Adjustment of pressure to reach a chosen lattice parameter b for Ge5Sn3 (Pm)

The question addressed here is at which pressure the lattice parameter b of Ge5Sn3 (Pm) equals 4.2481 Å to within 0.0040 Å. Calculations with GFN1-xTB in tblite are used to answer it. The available runs are restricted to the settings 0, 0.5, 1 and 2 GPa.

Starting at 0 GPa, the calculation returns 4.2790 Å. The last value was too high. Because pressure usually shortens the lattice parameters, the search continued at 1 GPa, where the value is 4.2586 Å.

The direction of the last step was correct, but the target was not reached. Continuing to 2 GPa gives 4.2379 Å. No available setting reproduces the target of 4.2481 Å within the tolerance. It lies between the results for the neighbouring settings 1 GPa and 2 GPa, of which 2 GPa is closer, with 4.2379 Å. Linear interpolation between the two gives about 1.51 GPa.